I wanted to find the strain along [11-20] under uniaxial stress at which the volume per atom of GaP (wurtzite) reaches 20.24 Å³, within 0.01 Å³, using PBEsol calculations in VASP. Only the settings 0, +0.8, +1.6 and +2.4 % are open to me for calculations.

At 0 %, the first result was 20.06 Å³. At this point the result is too low. I know that stretching a crystal usually gives it more volume, so the next setting to try is +0.8 %. It gave 20.15 Å³.

A straight line through the last two runs reaches the target at about +1.60 %. The nearest available setting is +1.6 %, which gave 20.24 Å³. The result lies within the tolerance of the target, so no further runs are needed.